**Which biaxial strain in the (001) plane puts the minimum direct gap of Ge4Se3S (Pm) where we want it**

To find the biaxial strain in the (001) plane that brings the minimum direct gap of Ge4Se3S (Pm) to 1.083 eV (within 0.002 eV), I ran a series of rev-vdW-DF2 calculations with Quantum ESPRESSO. For this one, runs can be done at -1, 0, +1 and +2 % and nowhere in between.

The first run, at 0 %, gives 1.009 eV.

This falls short of the target. To find out which way to move, the next run is at +1 %, and it comes out at 1.077 eV.

We moved toward the target but didn't reach it, so I continued to +2 %, which gives 1.082 eV.

That is within the tolerance, so the search stops here.